# Search over strain along [11-20] under uniaxial stress for a target mean nearest-neighbour distance in Ba2SrTi3O9 (P-3m1)

We search for the strain along [11-20] under uniaxial stress at which the mean nearest-neighbour distance of Ba2SrTi3O9 (P-3m1) reaches 2.1635 Å within 0.0010 Å, computing each run with MACE-MPA-0 in MACE. We restrict the calculations to the settings -3, -2, -1 and 0 %, since the setup admits no others.

At -3 %, the first calculation yields 2.1385 Å. The current value is too low. Since stretching a crystal usually moves its atoms apart, the search moves to -1 %, which gives 2.1572 Å. From a linear estimate through the last two points, the target lies at about -0.3 %. At the nearest setting, 0 %, we find 2.1636 Å. This lies within the tolerance, and the search ends after three runs.